The in-plane stress of NiF2 (rutile) depends on the biaxial strain in the (001) plane, and the task is to find the setting at which it equals 2.3 GPa within 0.4 GPa. All calculations use PBEsol in VASP 6.6.1. Runs can be carried out only at -2.4, -1.2, +1.2 and +2.4 %, so the answer has to be found among these settings.

At −1.2 %, the first run gives a value of −2.2 GPa. So far the value is too low. Since more stretching needs more tensile stress, the next setting should lie on the side that corrects this, and +2.4 % was chosen. It gave 3.9 GPa.

A linear estimate from the last two points puts the target at roughly +1.5 %. The next run is therefore made at +1.2 %, the nearest available setting, and gives 2.0 GPa. This result lies close enough to the target, so no further runs are needed.